## The minimum direct gap of Li3AsO4 (Pmn2_1) as a function of the strain along [001] under uniaxial stress

The question is at which strain along [001] under uniaxial stress the minimum direct gap of Li3AsO4 (Pmn2_1) reaches 4.297 eV, to within 0.005 eV. Calculations with Quantum ESPRESSO at the PBEsol level are used to answer it. Calculations are, however, available only at -1.2, 0, +1.2 and +2.4 %, so the answer must be drawn from these settings alone.

A first calculation at 0 % produces 4.373 eV. This is too high, and a single run does not show in which direction to proceed, so a second run is made at -1.2 %. It gives 4.405 eV. A straight line through the last two runs reaches the target at about +2.9 %. The nearest available setting is +2.4 %, which gives 4.297 eV. The target of 4.297 eV is thereby met to within the tolerance, and the search stops here.